Among 9 crystals of space group Pm-3 that contain tin, one with a density of 8.55 g/cm³ ± 0.20 g/cm³ is to be found. PET-OMat-S calculations in UPET are made for one candidate at a time.

The table below gives the known mean atomic mass of every candidate.

```
candidate  mean atomic mass (u)
V6SiSn                    56.56
Hf6AlSn                  152.08
V6SnSb                    68.27
Nb6AlSn                   87.89
Zr6AlSn                   86.63
Nb6InSn                   98.87
Nb6GaSn                   93.23
Ta6GeSn                  159.63
Nb6SnPb                  110.42
```

The candidates were chosen with the help of a trend seen in earlier results for crystals of space group Pm-3 that contain tin: where the mean atomic mass is higher, the density is mostly higher as well.

Nb6SnPb is calculated first, and its density comes out as 9.55 g/cm³. Since the value is too high, a lower mean atomic mass is looked for. Nb6InSn (98.87 u) is chosen and gives 8.66 g/cm³. This crystal is therefore the one that was sought, and the search ends after two runs.